How the share of Te replaced by S controls the volume per atom of MgTe (wurtzite)

For MgTe (wurtzite), where does the volume per atom hit 27.621 Å³, to within 0.500 Å³, as we vary the share of Te replaced by S? We find out with PBEsol in the unnamed plane-wave code. Now, runs can be done at 0, 25, 50, 75 and 100 %, but not at any other setting.

Our opening run at 25 % yields 30.262 Å³. Too high, but one run alone doesn't show the direction, so we try 0 % next and get 33.382 Å³. A straight line through the last two runs reaches the target at about 46 %. The nearest setting we can use is 50 %, and it gives 27.387 Å³. That result is within the tolerance, and the search ends.